For ZnSiO3 (Imm2), the share of O replaced by N is varied until the distance to the site's neighbours reaches 1.8088 Å within 0.0008 Å. Each run is an r2SCAN calculation in the unnamed code. No values are stored for settings other than 0, 5.56, 8.33 and 16.67 %.

The first run, at 0 %, gives 1.7898 Å. A first run at the edge of the range gave a value that was too low. Because settings remain on one side only, 8.33 % is tried next. It gives 1.8091 Å. Since this lies within the tolerance of the target, no further runs are needed.